Finding the pressure that gives ZrAg (P4/nmm) a chosen lattice parameter a

This section determines the pressure that brings the lattice parameter a of ZrAg (P4/nmm) to 3.386 Å within 0.005 Å. The calculations use optB88-vdW in SIESTA 5.4.2. The calculations cover only the settings 0, 3, 6, 9 and 12 GPa.

We start the search at 0 GPa, which gives 3.486 Å. So far the value is too high. Given that pressure usually shortens the lattice parameters, the search turns to 3 GPa, where the calculation yields 3.454 Å.

From a linear estimate through the last two points, the target lies at about 9.4 GPa. At 9 GPa, the closest available setting, the calculation gives 3.407 Å. The last two runs, joined by a straight line, point to roughly 11.7 GPa. We choose 12 GPa, the nearest available setting, and find 3.384 Å. Here the result reaches the target of 3.386 Å within the tolerance, and the search ends.